## Control of the mean nearest-neighbour distance of BaAl4 (I4/mmm) by pressure

We sought the pressure at which the mean nearest-neighbour distance of BaAl4 (I4/mmm) reaches 2.851 Å, within 0.003 Å, using r2SCAN calculations in VASP. Only the settings 0, 1, 2 and 4 GPa can be computed.

A first calculation at 0 GPa yielded 2.869 Å. So far the result is too high. It is known that pressure usually brings the atoms closer together. The search therefore moves to 2 GPa. There the value is 2.835 Å. A linear estimate from the last two runs places the target near 1.1 GPa. We used the nearest available setting, 1 GPa, and obtained 2.851 Å. This meets the tolerance. In total, the search required three runs.